Locating a target density within crystals of three elements

From a set of 11 crystals of three elements, a crystal with a density of 8.584 g/cm³, within 0.200 g/cm³, is to be found by successive SevenNet-0 calculations with SevenNet. The candidates are listed below together with their known mean atomic masses.

| candidate | structure | mean atomic mass (u) |
|---|---|---|
| Ba2CuTe3 | P-6 | 120.2 |
| Ti3Zn2O8 | R-3m | 31.0 |
| MgHfO3 | R-3 | 50.2 |
| VWC2 | P-6m2 | 64.7 |
| TiMnCo2 | Heusler | 55.2 |
| MnNi2Pd | I4/mmm | 69.7 |
| CdSiN2 | Pna2_1 | 42.1 |
| Al2Ga3P5 | R3m | 41.8 |
| VCrNi8 | P4/m | 57.2 |
| LiCuS | P6_3/mmc | 34.2 |
| Rb2Hf2O5 | P4/mmm | 67.5 |

The choice of candidates is guided by earlier results for crystals of three elements, in which those with a higher mean atomic mass mostly show a higher density. The first candidate, MnNi2Pd, yields a density of 9.004 g/cm³. The value exceeds the target, so a candidate with a lower mean atomic mass is chosen. For VWC2 (64.7 u), 10.858 g/cm³ is obtained. Against the rule of thumb, VWC2 gives a value further from the target. The mean atomic mass is therefore not the only relevant factor, and further candidates are examined. As the result is too high, Al2Ga3P5 is calculated next, its mean atomic mass of 41.8 u being lower. It yields 3.326 g/cm³. From a straight line through the two most recent results, a mean atomic mass of about 57.8 u is expected to meet the target. VCrNi8 (57.2 u) comes closest among those left and gives 8.699 g/cm³. The target of 8.584 g/cm³ is thus met by this crystal, and no further candidates were examined.